Calculations with r2SCAN in the unnamed code are carried out at several settings of pressure in order to determine where the change in volume per atom of Ru (hcp) reaches -1.358 %, within 0.100 %. The set of admissible settings is restricted to 2.5, 5, 7.5 and 10 GPa.

An initial calculation at 7.5 GPa yields -2.086 %. Being below the target, this result calls for a second run to show the direction of change. At 5 GPa, the value is -1.419 %. This value agrees with the target of -1.358 % within the tolerance, so no further run is required.